Tuning the volume per atom of GaInAs2 (R3m) by share of In replaced by Al

To find the share of In replaced by Al at which GaInAs2 (R3m) has a volume per atom of 25.96 Å³ within 0.20 Å³, runs at several settings are calculated with MACE-MPA-0 in MACE 0.3.16. Calculations are available only at 0, 25, 50, 75 and 100 %.

At 0 %, the first calculation gives 26.83 Å³. The search began at the end of the range of settings, where the result came out too high. This leaves settings on one side only. With 50 % the calculation gives 25.11 Å³. By a linear estimate from the last two runs, the target lies at about 25 %. The closest setting that can be used is 25 %, and it gives 25.96 Å³. The target is reached within the tolerance, and the search finishes here.